### Pressure at which Ga8Se5S3 (P3m1) attains the wanted density

The pressure at which the density of Ga8Se5S3 (P3m1) reaches 4.68 g/cm³ within 0.01 g/cm³ is sought. It is determined by MACE-MPA-0+D3(BJ) calculations with MACE. Calculations can be carried out only at 0, 0.5, 1 and 2 GPa.

A first run is made at 0.5 GPa, giving 4.62 g/cm³. It is known that pressure raises the density. With the current value too low, 2 GPa was therefore chosen next, and 4.79 g/cm³ was obtained. From a straight line through the last two results, the target is expected at about 1.03 GPa. The run at 1 GPa, the nearest possible, gives 4.68 g/cm³. The target of 4.68 g/cm³ is thus met within the tolerance, and the search is concluded after three runs.